Setting the biaxial strain in the (001) plane to reach a chosen mean nearest-neighbour distance in Li2CN2 (I4/mmm)

This section looks at the mean nearest-neighbour distance of Li2CN2 (I4/mmm). We look for the biaxial strain in the (001) plane where it equals 1.5732 Å, within 0.0004 Å. All runs use optB88-vdW in CP2K 2026.2. The runs are limited to -1, -0.5, 0, +0.5 and +1 %.

At 0 %, the first run gives 1.5710 Å. The value so far is too low. We know that stretching a crystal usually moves its atoms apart. So the next run used +1 %. It gave 1.5754 Å. Fitting a straight line to the last two runs, we expect the target at about +0.50 %. We run at +0.5 %, as close as we can get. The result is 1.5732 Å. This meets the target. The setting is +0.5 %, and the value is 1.5732 Å. The search took three runs.